Calculations with optB88-vdW in SIESTA 5.4.2 were used to find the pressure at which PbBi2Te4 (I-4m2) attains a volume per atom of 35.483 Å³, within 0.200 Å³. Runs are restricted to the settings 0, 1.5, 3 and 6 GPa.

The first run, at 3 GPa, gave 35.000 Å³.

Because pressure lowers the volume per atom, a value that is too low indicates on which side the next setting should lie. Accordingly, 1.5 GPa was tried, with a result of 36.202 Å³.

Between 1.5 GPa and 3 GPa, two neighbouring settings, the target of 35.483 Å³ is passed, but neither result lies within the tolerance. The nearer one belongs to 3 GPa and amounts to 35.000 Å³. On a straight line between the two, the target would be reached at about 2.4 GPa.